### Finding a crystal with a target band gap among crystals that contain boron

I looked for a crystal among 9 crystals that contain boron whose band gap is 2.42 eV to within 0.10 eV, computing one at a time with PBE in CP2K. The crystal structures used here were relaxed with r2SCAN first.

Each candidate's mean atomic mass is known in advance:

| candidate | mean atomic mass (u) |
|---|---|
| Ga2InBN4 (P3m1) | 40 |
| Al2BAsP2 (Imm2) | 34 |
| AlGaBN3 (P3m1) | 25 |
| MoB2 (P6_3/mmc) | 39 |
| GaB5Sb5As (Cm) | 67 |
| Rh5B4 (P6_3/mmc) | 62 |
| WB (Cmcm) | 97 |
| GaB5As6 (Cm) | 48 |
| TaNbB2 (P-6m2) | 74 |

Earlier results for crystals that contain boron show that a higher mean atomic mass mostly goes with a smaller band gap, which guides the choice here.

Starting with AlGaBN3: 2.90 eV. Above the target. A higher mean atomic mass is tried with MoB2 (39 u), which gives 0.00 eV. Joining the last two results by a straight line, the target falls at a mean atomic mass of about 27 u. Next is Al2BAsP2, at 34 u: 1.03 eV. Short answer: no hit. If the results so far and the search rule hold, the wanted crystal should have its mean atomic mass between 25 u and 34 u, and the untried candidates all lie outside that range. Closest result: AlGaBN3 with 2.90 eV.